Among 12 crystals of space group Cm, one with a transverse speed of sound of 3.188 km/s, to within 0.050 km/s, is sought. Each candidate is calculated in turn with GFN1-xTB in tblite 0.8.0. Below is the mean nearest-neighbour distance of each candidate, taken from earlier calculations.

```
candidate     mean nearest-neighbour distance (Å)
Al3GaIn2P6                                   2.42
In6SbAsP4                                    2.60
AlGa3In2AsP5                                 2.43
In2AsP                                       2.59
Al5InAs5P                                    2.40
Al2AsP                                       2.38
Al2Ga3InAs5P                                 2.43
SiGe9Sn2                                     2.49
Al5Ga3As4P4                                  2.42
Al4Ga2AsP5                                   2.40
AlGaIn2P4                                    2.44
Al7SbAs2P4                                   2.39
```

Earlier data on crystals of space group Cm show that the transverse speed of sound is mostly lower where the mean nearest-neighbour distance is larger. This holds for crystals of space group Cm and directs the search.

The first candidate is AlGaIn2P4, with a transverse speed of sound of 2.853 km/s.

This is too low, so a crystal with a smaller mean nearest-neighbour distance is next: Al7SbAs2P4, at 2.39 Å. It gives 3.171 km/s.

The crystal matches the target of 3.188 km/s. The search ends after two runs.